Wanted is the biaxial strain in the (010) plane at which the minimum direct gap of MgCd3Te4 (Cm) comes to 0.883 eV, give or take 0.010 eV. The answer comes from calculations with LDA in CP2K. Runs are possible only at -1.2, 0, +1.2 and +2.4 %.

At 0 %, the first calculation gives 1.009 eV. The value is too high. A single run gives no direction, so the next try is at +2.4 %. The result is 0.747 eV. A linear estimate from the last two runs puts the target at about +1.2 %. The closest setting on offer is +1.2 %. It gives 0.886 eV. The target is met at +1.2 %, with 0.886 eV. That took three runs.